We run the unnamed code with HSE06+D4 on SrCaSbI (P4/mmm) and change the thickness of a film with (110) faces until the minimum direct gap lands on 1.030 eV, within 0.030 eV. We take the crystal structures as relaxed beforehand with PBEsol, and compute everything here on top of them. The settings we can actually compute are 6.6, 9.9, 13.2 and 16.5 Å, and that is the full list.

We start at 13.2 Å and get 0.897 eV. We're below the target, but with a single run we can't tell which direction helps. So we run at 16.5 Å and get 0.761 eV. Wrong direction. We go to the other side, to 9.9 Å, and get 1.023 eV. We now hit 1.030 eV within the tolerance, which finishes the search after three runs.